For BaSr3Pb4 (Cm), I searched for the biaxial strain in the (001) plane that gives a strain normal to the plane of 0.545 % within 0.060 %, using calculations with PBE in VASP. My calculations are limited to the settings -1, -0.5, +0.5 and +1 %.

I began with a run at +0.5 %, which gave -0.281 %. The value so far was too low. Since a crystal that is stretched in a plane usually gets thinner across it, I moved to -0.5 %, which gave 0.279 %.

A straight line through the last two runs reaches the target at about -0.97 %. The nearest setting I could use was -1 %, and it gave 0.561 %. Since this lies within the tolerance, I took it as the final result and stopped.